**Finding the share of Se replaced by S that gives GeSe2 (Fdd2) the wanted band gap**

For GeSe2 (Fdd2), I searched for the share of Se replaced by S that gives a band gap of 3.4 eV, within 0.1 eV. The runs used HSE06@PBE in GPAW 26.7.0. Before these calculations, the structures were relaxed with PBE. I can only run it at 0, 25, 50, 83.3 and 100 %.

I started at 50 %. That gives 2.8 eV. The value is below the target. With a single run the direction is unclear, so I tried 0 %. That gives 2.4 eV. The result moved away from the target. The next run, at 100 % on the other side, gives 3.4 eV. That result meets the target within the tolerance. No further runs are needed.

The table below lists every run in the order it was done.

\begin{tabular}{lr}
\hline
share replaced (\%) & band gap (eV) \\
\hline
50 & 2.8 \\
0 & 2.4 \\
100 & 3.4 \\
\hline
\end{tabular}